## SiGe (Ama2): transverse strain against strain along [100] under uniaxial stress

The target is a transverse strain of 0.180 % for SiGe (Ama2), within 0.040 %. The setting to vary is the strain along [100] under uniaxial stress. Each run uses PET-MAD-S 1.6 in UPET 0.3.1. The available settings are -1.6, -0.8, +0.8 and +1.6 %, and no others.

First run: +1.6 %. Result: -0.379 %.

At this point the value is too low. The next setting follows from a known fact: a crystal that is stretched in one direction usually shrinks across it. So we take -0.8 %. This gives 0.189 %. 0.189 % at -0.8 % meets the target. Done after two runs.